Target: a band gap of 3.04 eV for Ga2O3 (R-3c), within 0.03 eV. Setting varied: biaxial strain in the (0001) plane. Method: PBE in Quantum ESPRESSO 7.5. Structure relaxation was done with PBEsol prior to the calculations listed here. Values are available at -2, -1, 0, +1 and +2 %. Other settings have no entries.

The first run, at 0 %, gives 2.77 eV.

This is too low. One run does not show which way to go, so a second run is made at -2 %. It gives 3.05 eV. This is close enough to 3.04 eV. The search is complete.